The question is which of 11 crystals of two elements has a Debye temperature of 710 K, within 20 K. The Debye temperature is calculated for one candidate at a time with vdW-DF-C09 in SIESTA 5.4.2. Listed below is the volume per atom of every candidate, as obtained in earlier calculations.

| candidate | volume per atom (Å³) |
|---|---|
| PdPb2 (I4/mmm) | 23.90 |
| IrO2 (Pa-3) | 9.61 |
| Cd2Si (antifluorite) | 21.80 |
| In2Te5 (I4/m) | 33.60 |
| Li2Se (antifluorite) | 18.04 |
| WMo (CsCl type) | 15.65 |
| ZnO (wurtzite) | 11.84 |
| TiO2 (Pa-3) | 9.52 |
| SiSn (zinc blende) | 27.64 |
| Ge3C (P3m1) | 17.58 |
| RuO2 (Pa-3) | 9.40 |

In earlier results for crystals of two elements, the Debye temperature is mostly lower where the volume per atom is larger. This is used to choose the next candidate.

1. Starting with PdPb2, the calculation gives 121 K.
2. Since the result is below the target, the next candidate has a smaller volume per atom. The choice is RuO2 (9.40 Å³), which gives 716 K.

Here the search stops, since this crystal meets the target within the tolerance.